The following runs, performed with LDA in VASP 6.6.1, seek the pressure that brings the Debye temperature of AlH3 (R-3c) to 1000.8 K, with a tolerance of 4.0 K. Calculations are available only at the following settings: 0, 1.5, 3, 4.5 and 6 GPa.

The search begins at 0 GPa, where the result is 915.7 K. At the extreme setting used first, the value was too low. This leaves only the settings on one side to be tried. The run at 3 GPa gives 967.2 K. A linear estimate based on the last two results places the target near 5.0 GPa. The closest setting that can be used is 4.5 GPa, and it yields 989.0 K. A straight line through the last two runs reaches the target at about 5.3 GPa. The nearest available setting is 6 GPa, which gives 1008.7 K. The search ends without a setting that satisfies the tolerance. The results for 4.5 GPa and 6 GPa, which are adjacent among the available settings, bracket the target of 1000.8 K, yet both fall outside the tolerance. The nearest result is 1008.7 K, at 6 GPa. A straight line between the two points meets the target at approximately 5.4 GPa.